**Tuning the mean nearest-neighbour distance of ZrHf3O8 (Amm2) by share of Hf replaced by Ti**

The aim is to find the share of Hf replaced by Ti at which ZrHf3O8 (Amm2) has a mean nearest-neighbour distance of 2.056 Å to within 0.009 Å. Each run is a PBEsol calculation in VASP. Runs are restricted to 0, 33.3, 66.7 and 100 %, with no intermediate settings possible.

At 33.3 %, the first calculation yields 2.001 Å. This is too low, and one run does not show which way to go. A second run at 0 % gives 2.061 Å. With 2.061 Å at 0 %, the target of 2.056 Å is reached in two runs.